## Adjusting pressure to reach a specified volume per atom in AlFeO3 (R32)

At which pressure does the volume per atom of AlFeO3 (R32) reach 9.09 Å³, within 0.01 Å³? Calculations with PBEsol in the unnamed code are used to find it. The choice of setting is restricted to 0, 2, 4 and 6 GPa.

A first calculation at 0 GPa yields 9.17 Å³.
The result so far is too high, and pressure lowers the volume per atom. This points to 4 GPa. Result: 9.00 Å³.
A linear estimate from the last two runs puts the target near 1.9 GPa. The next run is at 2 GPa, the closest setting available, and gives 9.09 Å³.
This matches the target within tolerance. Three runs in total.

The table lists every run above in the order of execution.

| pressure (GPa) | volume per atom (Å³) |
|---|---|
| 0 | 9.17 |
| 4 | 9.00 |
| 2 | 9.09 |